Which of 13 sulfur-doped crystals has a change in volume per atom of -4.20 %, within 0.40 %? Candidates are run in turn with PBE in VASP 6.6.1.

Earlier calculations give the following values of distance to the site's neighbours for the candidates.

| candidate | crystal structure | defect | mean distance to neighbours (Å) |
|---|---|---|---|
| LiO | P6_3/mmc | S-doped, cell of 32 atoms | 1.738 |
| Ti3NbAl2C2 | P3m1 | S-doped, cell of 32 atoms | 2.297 |
| Li4PbSe2I2 | P4/mmm | S-doped, cell of 36 atoms | 2.591 |
| Al3InAs3P | R3m | S-doped, cell of 48 atoms | 2.489 |
| SrAgN | P4_2/mmc | S-doped, cell of 24 atoms | 2.307 |
| ScGaN2 | R-3m | S-doped, cell of 28 atoms | 2.446 |
| Ga5InN6 | R3 | S-doped, cell of 24 atoms | 2.393 |
| Hf3TiN4 | R-3m | S-doped, cell of 32 atoms | 2.455 |
| Ga3InP4 | R3m | S-doped, cell of 32 atoms | 2.502 |
| LaCl3 | P6_3/m | S-doped, cell of 24 atoms | 3.297 |
| Ga3SbAs2 | P3m1 | S-doped, cell of 36 atoms | 2.524 |
| Ta2AlMoN2 | P4mm | S-doped, cell of 24 atoms | 2.438 |
| Sn2SbCl | R-3m | S-doped, cell of 28 atoms | 2.975 |

Guiding rule, from earlier results for sulfur-doped crystals: the distance to the site's neighbours and the change in volume per atom mostly move in opposite directions, so a larger distance to the site's neighbours points to a smaller change in volume per atom.

Run 1: S-doped Ga3SbAs2, -0.94 %.

Since the result is above target, S-doped Li4PbSe2I2 is chosen for its larger distance to the site's neighbours of 2.591 Å. It gives -4.13 %.

The value agrees with -4.20 % within tolerance, which identifies this crystal as the one being searched for.